Searching films with (100) faces that contain germanium for a target work function

Which of 12 films with (100) faces that contain germanium has a work function of 4.332 eV, within 0.040 eV? We calculate the work function candidate by candidate with PBEsol in the unnamed code. For each candidate, the mean nearest-neighbour distance is known from earlier calculations. The table lists these values.

\begin{tabular}{lrrr}
\hline
candidate & crystal structure & film & mean nearest-neighbour distance (Å) \\
\hline
V2CoRuGe2(100) & Pmn2\_1 & 5.7 Å & 2.36 \\
Pt2SiGe(100) & Pmn2\_1 & 3.6 Å & 2.44 \\
GeSn(100) & C2/m & 5.4 Å & 2.77 \\
BaCo2Ge2(100) & I4/mmm & 4.0 Å & 2.41 \\
TiTaSi2Ge2(100) & C2 & 8.5 Å & 2.56 \\
Ge4Sn3Pb(100) & – & 11 Å, Pb at the surface & 2.72 \\
Cu2GeTeS2(100) & Imm2 & 5.9 Å & 2.27 \\
ZrPtGe2(100) & Pmn2\_1 & 8.1 Å & 2.59 \\
ThNiCuGe2(100) & – & 8 Å, Ni at the surface & 2.48 \\
VReSi2Ge2(100) & – & 8 Å, Ge at the surface & 2.56 \\
TiNiGe2(100) & Pmn2\_1 & 9.7 Å & 2.46 \\
BaCdAgGe2(100) & – & 9 Å, Cd at the surface & 2.74 \\
\hline
\end{tabular}

Among films with (100) faces that contain germanium, a larger mean nearest-neighbour distance has mostly gone together with a smaller work function in earlier results, and the search makes use of this.

1. For ThNiCuGe2(100), the first candidate, we obtain a work function of 4.095 eV.
2. The result lies below the target. We move to a smaller mean nearest-neighbour distance and choose BaCo2Ge2(100) (2.41 Å), which yields 4.513 eV.
3. The last two results define a line that meets the target at a mean nearest-neighbour distance of roughly 2.44 Å. We choose Pt2SiGe(100), with 2.44 Å, and get 4.870 eV.
4. The result for Pt2SiGe(100) moves away from the target, against the rule of thumb. The mean nearest-neighbour distance is not all that counts. We continue the search. Since the result is too high, we go to a larger mean nearest-neighbour distance: TiNiGe2(100), at 2.46 Å, gives 4.326 eV.

This crystal matches the target of 4.332 eV, and the search stops after four runs.